We look for the biaxial strain in the (10-10) plane that brings the mean nearest-neighbour distance of YZnPO (R-3m) to 2.2968 Å (tolerance 0.0010 Å), calculating with PBEsol in SIESTA. Calculations can be done at -1.6, -0.8, 0, +0.8 and +1.6 % and at no other setting.

At -1.6 %, the result is 2.2881 Å.

The value so far is too low. Since stretching a crystal usually moves its atoms apart, the next setting to try is -0.8 %. It gives 2.2964 Å. This meets the target, and we stop.